**A target band gap among crystals that contain gallium**

The question now is which of 11 crystals that contain gallium has a band gap of 4.94 eV, to within 0.20 eV. I calculate the band gap with HSE06 in VASP 6.6.1, one candidate at a time. For the structures I relied on a prior relaxation with r2SCAN, a separate method from the one behind these numbers.

The following table gives the mean atomic mass of the candidates, which is known beforehand.

```
candidate	mean atomic mass (u)
Al3GaSb4 (R3m)	79.7
ScGaIn4N6 (Cm)	54.8
Ga2Te5 (I4/m)	111.1
GaInCu2S4 (I-42m)	55.0
Mg2Sc3GaO8 (R-3m)	27.2
Al5GaSb6 (P3m1)	77.9
Ga6AsPN4 (P3m1)	48.4
Ga3AsP2 (P-4m2)	57.7
GaInSb2 (C222)	107.0
Ga5Sb3P2 (Imm2)	77.6
ScGaO3 (R-3c)	32.5
```

Within crystals that contain gallium, earlier results point to a trend: the mean atomic mass and the band gap mostly move in opposite directions. I choose the next candidate with this in mind.

For Ga6AsPN4, the first candidate, I find 0.00 eV.

Since the value lies below the target, I choose a crystal with a lower mean atomic mass. This is Mg2Sc3GaO8 (27.2 u), which gives 5.46 eV.

A straight line through the last two results puts the target at a mean atomic mass of about 29.2 u. Of the crystals left, ScGaO3 comes nearest, at 32.5 u, and it gives 4.97 eV.

That is within the tolerance, so this is the crystal I was looking for.